# Which of the crystals that contain phosphorus has the band gap we want

We search 11 crystals that contain phosphorus for a band gap of 2.9 eV, within 0.1 eV, calculating one candidate at a time with PBE0@PBE in GPAW. We don't relax the structures in these runs. That step uses PBE, a different method, and happens first. We already know the mean atomic mass of every candidate, so we list it here:

```
candidate  structure  mean atomic mass (u)
AlBP2            R3m                  24.9
In4AsP3         Amm2                  78.4
GaInAsP         Pmm2                  72.6
Sr2P2CCl2       C2/m                  45.7
Al2GaP3         P3m1                  36.1
AlGa2P2N          Cm                  40.4
Li5HfP3         C2/c                  34.0
Sr2SbPO6       Fm-3m                  42.4
SrBPF10        P-62m                  24.6
K4ZnAsP          R3m                  46.8
Ba2ZnBiP        Ima2                 116.0
```

We lean on a trend from earlier results. In crystals that contain phosphorus, the ones with a higher mean atomic mass mostly show a smaller band gap, and that tells us where to look.

We try Sr2SbPO6 first and find 3.6 eV. The result is above the target, so we go for a higher mean atomic mass. With Sr2P2CCl2, at 45.7 u, we get 2.9 eV. That matches what we want, so this crystal is our answer.